Which biaxial strain in the (001) plane gives Si7C (Cm) a volume per atom of 17.49 Å³, within 0.03 Å³? To find out, we calculate the volume per atom with PBEsol in the unnamed plane-wave code at several settings. We can carry out runs at -1.5, -0.75, 0, +0.75 and +1.5 % and at no other settings.

Starting at -0.75 %, we find 17.01 Å³. So far the value is too low. Physics gives a clear hint here: stretching a crystal usually gives it more volume. Following that hint, we move to +0.75 % and obtain 17.34 Å³. The last two points, joined by a straight line, reach the target at about +1.43 %. At +1.5 %, the nearest setting, the result is 17.50 Å³. This is within the tolerance, and the search ends here after three runs.